Aim: to find the share of Mg replaced by Cd at which the lattice parameter c of MgZnSeS (P3m1) reaches 6.64 Å, within 0.01 Å. Method: PET-OMAD-S calculations in UPET. Calculations can be carried out at the following settings only: 0, 33.3, 66.7 and 100 %.

An initial run at 100 % returns 6.73 Å. The first run used an end setting of the range and its result was too high, so only settings on one side remain. The next is 33.3 %, which gives 6.65 Å. The value is within the tolerance, which ends the search after two runs.